Using UPET with PET-OMat-S, runs at several values of the biaxial strain in the (100) plane are made until the strain normal to the plane of HfCoNiSi2 (I-4m2) is within 0.2 % of -1.5 %. Runs are available only at the following settings: -1.5, -0.75, +0.75 and +1.5 %.

The search starts at -1.5 %, which gives 1.6 %. At this point the value is too high. We know that a crystal that is stretched in a plane usually gets thinner across it. Following that, the next choice is -0.75 %, and the result is 0.8 %. From a straight line through the two latest results, the target should be reached at roughly +1.41 %. At +1.5 %, the nearest setting available, the result is -1.6 %. This result is close enough to the target of -1.5 %, and the search stops after three runs.